Among 17 crystals that contain cadmium, we look for a minimum direct gap of 3.13 eV, within 0.10 eV. Calculations with RPBE in SIESTA handle one candidate at a time. A separate method, PBEsol, was used to relax the structures first. Each candidate comes with a known mean atomic mass:

| candidate | structure | mean atomic mass (u) |
|---|---|---|
| GaInCdO4 | R3m | 51.6 |
| MgZn3CdSe5 | R3m | 72.8 |
| CdSnO3 | R-3 | 55.8 |
| HfCdSi2O7 | C2 | 41.7 |
| Zn4Cd4Te7Se | P3m1 | 105.2 |
| MgCd3Hg3Te7 | R3m | 132.6 |
| Ga2CdO4 | spinel | 45.1 |
| CdSi2PbO7 | C2 | 44.3 |
| Zn4Cd3SnO8 | Cm | 52.8 |
| CdSi2SnO7 | C2 | 36.3 |
| ZnCdHgTe3 | Imm2 | 126.9 |
| Cd5HgS6 | P3m1 | 79.6 |
| Ta2Cd2O7 | Fd-3m | 63.5 |
| AlInCd3O6 | R3m | 52.3 |
| MgCd3O4 | P3m1 | 53.2 |
| ZnCdO2 | P3m1 | 52.4 |
| MgCdGeSnO6 | R3 | 42.4 |

In earlier results for crystals that contain cadmium, those with a higher mean atomic mass mostly had a smaller minimum direct gap. This rule shapes which candidate comes next.

The first calculation is for AlInCd3O6. It yields 0.33 eV. The result falls short. We turn to a crystal with a lower mean atomic mass: CdSi2SnO7, at 36.3 u. Its result is 3.10 eV. This crystal matches 3.13 eV closely enough. The search is over.